### Determination of the pressure at which Sr2HfSnO6 (P4/mmm) attains a target minimum direct gap

The question addressed here was at which pressure the minimum direct gap of Sr2HfSnO6 (P4/mmm) would equal 4.26 eV to within 0.04 eV. It was answered with revPBE calculations in SIESTA 5.4.2. These calculations were performed on structures previously relaxed with LDA. The grid of settings comprised 0, 3, 6, 9 and 12 GPa only.

The first run, at 9 GPa, gave 4.59 eV. As the first result lay above the target and its dependence on the setting was not yet known, the next run was made at 6 GPa. This gave 4.41 eV.

From the last two points, a linear estimate put the target at roughly 3.5 GPa. The closest setting, 3 GPa, was used next and gave 4.23 eV. The value was within the tolerance, and the search was complete after three runs.